### Locating a prescribed longitudinal speed of sound among crystals of space group P-3m1

Of 13 crystals of space group P-3m1, one with a longitudinal speed of sound of 3.591 km/s, within 0.200 km/s, is sought. Each candidate is calculated in turn with PET-MAD-S 1.6 in UPET 0.3.1.

Each candidate, with its mean atomic mass, which is already known:

```
candidate,mean atomic mass (u)
SiC5,15
CaCd2P2,65
Ca2NF,28
Lu2ScCd9,117
Ru3WN4,68
LiLaCu2P2,56
Ba3TiSn2O9,56
ScAg3Bi2Se6,105
Ge2PbSe3,98
Ti3Ta3Al2C4,66
YSc2N3,37
Na5Li,20
InAuSn2,137
```

In earlier results for crystals of space group P-3m1, the longitudinal speed of sound is mostly lower where the mean atomic mass is higher. This is used to select among the candidates. The first candidate is YSc2N3. Its longitudinal speed of sound: 8.579 km/s. Above the target, so the choice moves to a higher mean atomic mass. Ge2PbSe3 (98 u) gives 3.865 km/s. The linear estimate for the mean atomic mass is about 102 u, and of the remaining candidates ScAg3Bi2Se6 comes nearest, with 105 u. It gives 3.450 km/s. This meets the target of 3.591 km/s, so the search ends with this crystal.